Finding the pressure at which the lattice parameter a of MgZnSn2O6 (R3) is 5.2323 Å, within 0.0030 Å, took several PBEsol calculations in VASP, which I describe below. Runs are possible only at 0, 2, 4, 6 and 8 GPa, so that is the set of settings to choose from.

The first setting was 6 GPa, with a result of 5.2456 Å. Since the value was too high and pressure usually shortens the lattice parameters, the sensible next step was 8 GPa. It gave 5.2316 Å. Since this lies within the tolerance, the search was complete after two runs. Interpolating between the runs, exactly 5.2323 Å would be reached at about 7.90 GPa.